The question here is which of 13 crystals of space group I-4m2 reaches a density of 5.053 g/cm³, give or take 0.100 g/cm³. We calculated the density one candidate at a time, using LDA in GPAW. We already have the mean atomic mass for all candidates. It is given in the following table.

| candidate | mean atomic mass (u) |
|---|---|
| In2CuAsSe2 | 87.7 |
| Si2Sn | 58.3 |
| AlGa2P2N | 40.4 |
| NbWO4 | 56.8 |
| TiGeO4 | 30.7 |
| Zn2HgTe2Se | 110.9 |
| GaIn2As3 | 87.4 |
| LuNbSi2O8 | 37.7 |
| GaIn2AsP2 | 72.7 |
| In2BSb3 | 101.0 |
| Sc2SeS2 | 46.6 |
| ZnCd2Se3 | 87.9 |
| Al2BAs2P | 40.9 |

Our choice was guided by earlier results for crystals of space group I-4m2, where those with a higher mean atomic mass mostly also have a higher density. We started with In2CuAsSe2, which gives 5.924 g/cm³. The result is too high. GaIn2AsP2, with a mean atomic mass of 72.7 u, is a candidate with a lower mean atomic mass, and it gives 5.067 g/cm³. Since this is within the tolerance of the target, we can stop here.